The task was to determine the biaxial strain in the (001) plane that brings the minimum direct gap of BiSCl (Pnma) to 2.27 eV within 0.01 eV. I used r2SCAN+D3(BJ) in GPAW for this. Only the settings -1, -0.5, 0, +0.5 and +1 % can be run, and no values in between.

The starting point was 0 %, where the result was 2.24 eV. The result is too low, but a single run cannot indicate the direction. A second run at +1 % gave 2.18 eV.

The last two runs, joined by a straight line, suggest about -0.50 %. At -0.5 %, the nearest setting available, the result was 2.27 eV. With this result the target is met within the tolerance, after three runs.